**Reaching a set volume per atom in BP (wurtzite) by adjusting the biaxial strain in the (0001) plane**

Which biaxial strain in the (0001) plane brings the volume per atom of BP (wurtzite) to 11.76 Å³, give or take 0.03 Å³? The answer comes from PBEsol calculations in GPAW 26.7.0. Results are available for -1, 0, +1 and +2 %, and nowhere in between.

Starting at 0 % gives a value of 11.56 Å³.

The value so far is too low. Since stretching a crystal usually gives it more volume, the next run uses +1 %, which gives 11.78 Å³. Since this lies within the tolerance of the target, no further runs are needed.